## Crystals that contain niobium: crystal with a given formation energy

Question: which of the 14 crystals that contain niobium has a formation energy of −0.930 eV/atom, within 0.100 eV/atom? The formation energy is calculated with LDA in VASP, one candidate at a time. The mean atomic mass of each candidate is already known:

| candidate | structure | mean atomic mass (u) |
|---|---|---|
| YNbSiGeO8 | I-4m2 | 34.2 |
| Nb2S5 | I4/mmm | 49.4 |
| Nb4AlRuC2 | P-3m1 | 65.5 |
| NbVGa6 | C2/m | 70.3 |
| NbRu | CsCl type | 97.0 |
| Nb3Cu4 | I4/mmm | 76.1 |
| ZrNb3O8 | Cmmm | 41.5 |
| NbN | zinc blende | 53.5 |
| NbAlPtRu | P4mm | 104.0 |
| TaNbC | P2/m | 95.3 |
| HfNbV2Se8 | P2/m | 83.8 |
| Ta3NbC4 | R-3m | 85.5 |
| Ta2NbC3 | Ima2 | 81.8 |
| Ta2NbMoO8 | Cmm2 | 56.6 |

For crystals that contain niobium, earlier results indicate that mean atomic mass and formation energy mostly rise together: a higher mean atomic mass usually means a higher formation energy. The next candidate is picked on this basis.

Run 1, NbVGa6: −0.296 eV/atom.

Above the target, so the choice moves to a lower mean atomic mass. Ta2NbMoO8 (56.6 u) gives −2.824 eV/atom.

Linear estimate from the last two results: mean atomic mass about 66.9 u. Closest remaining candidate: Nb4AlRuC2, at 65.5 u. Result: −0.480 eV/atom.

No crystal found. The mean atomic mass sought lies between 56.6 u and 65.5 u, as follows from the results so far and the rule guiding the search. None of the remaining untried candidates has a mean atomic mass there. Closest value: −0.480 eV/atom, for Nb4AlRuC2.